The question here is which of 13 crystals of space group Fm-3m has a maximum atomic spin moment of 0.581 μB, within 0.100 μB. The maximum atomic spin moment is calculated for one candidate at a time with PBE in GPAW. All calculations start from structures relaxed earlier with PBEsol.

Values of the density of states near the Fermi level, known from earlier calculations, are collected below for all candidates.

| candidate | DOS within 0.2 eV of the Fermi level (states/eV per atom) |
|---|---|
| Sr2CuSbO6 | 0.32 |
| Sr2CuWO6 | 0.19 |
| K2MoCl6 | 0.56 |
| MnFePd6 | 0.76 |
| Fe3Pd | 0.96 |
| Sr2CdOsO6 | 0.40 |
| La2TiMnS6 | 0.43 |
| ZrFeF6 | 0.79 |
| ReWPb2O6 | 0.38 |
| Sr2HgOsO6 | 0.45 |
| Ni3Pd | 1.51 |
| SrRu2PbO6 | 0.46 |
| K3CoF6 | 0.76 |

Earlier results for crystals of space group Fm-3m show that those with a higher density of states near the Fermi level mostly have a larger maximum atomic spin moment. This guides the choice among the candidates.

Starting with Sr2CdOsO6, the calculation gives 1.273 μB. To bring the value down, the next candidate is Sr2CuWO6, whose density of states near the Fermi level is lower at 0.19 states/eV per atom. The result is 0.646 μB. With this result inside the tolerance, the search among crystals ends after two runs.